At which pressure does the volume per atom of Na2WO4 (spinel) reach 12.308 Å³, within 0.100 Å³? I answered this with PBE calculations in VASP 6.6.1. I have 0, 5, 10 and 20 GPa to choose from when setting up runs, and nothing in between.

Starting at 0 GPa, I get 14.132 Å³. The result so far is too high. Since pressure lowers the volume per atom, I moved to 5 GPa, which gives 13.059 Å³.

A straight line through the last two runs reaches the target at about 8.5 GPa. The nearest setting available is 10 GPa, which gives 12.344 Å³. The target of 12.308 Å³ is met within the tolerance, and the search stops.